This section searches for the biaxial strain in the (001) plane that gives AlNiCuMo (Pmmm) a volume per atom of 12.90 Å³, within 0.01 Å³, using PET-OMAD-S in UPET. Calculations are available only at the following settings: -1, -0.5, 0, +0.5 and +1 %.

A first run at 0 % yields 12.82 Å³. So far the result is too low, and stretching a crystal usually gives it more volume. The search therefore moves to +0.5 %, on the side that corrects this, and obtains 12.86 Å³. The linear estimate from the last two runs is about +1.00 %, so the next run is at +1 %, the nearest available setting. It gives 12.90 Å³. Since this is close enough to 12.90 Å³, within the tolerance, no further runs are needed. The search took three runs in total.